We search 10 crystals that contain silver for a band gap of 3.161 eV, allowing a tolerance of 0.100 eV. Each candidate is treated individually with VASP at the HSEsol level. All calculations were performed on structures previously relaxed at the PBE level.

The candidates and their known mean atomic mass are listed as follows.

```
candidate   structure  mean atomic mass (u)
AlInAg2O4          P1                  52.7
K3AgSe2O8       P-3m1                  36.5
Ag3Bi2SbS6      P-3m1                  88.0
CuAgCl2          P3m1                  60.6
AgBiO2           R-3m                  87.2
Cs2GaAgBr6      Fm-3m                  92.3
CuAgHgI4         P222                 125.7
Ag2SnPbI6        P4/m                 130.3
LaTi2AgO6      P4/mmm                  43.9
NaTiAgWO6          R3                  45.9
```

Among crystals that contain silver, previous calculations indicate that a higher mean atomic mass generally accompanies a smaller band gap, and the selection is made accordingly.

1. Calculation of the band gap of Ag3Bi2SbS6, the first candidate, gives 0.711 eV.
2. The result being too low, the search proceeds to K3AgSe2O8, whose mean atomic mass of 36.5 u is lower. It returns 3.736 eV.
3. A linear estimate places the target at a mean atomic mass of about 46.3 u. Among the candidates still available, NaTiAgWO6 (45.9 u) lies nearest and returns 2.961 eV.
4. The linear estimate based on the preceding two results gives a mean atomic mass of roughly 43.5 u. We therefore calculate LaTi2AgO6 (43.9 u), the closest remaining candidate, and obtain 3.230 eV.

Accordingly, this is the crystal in question, and the search ends here.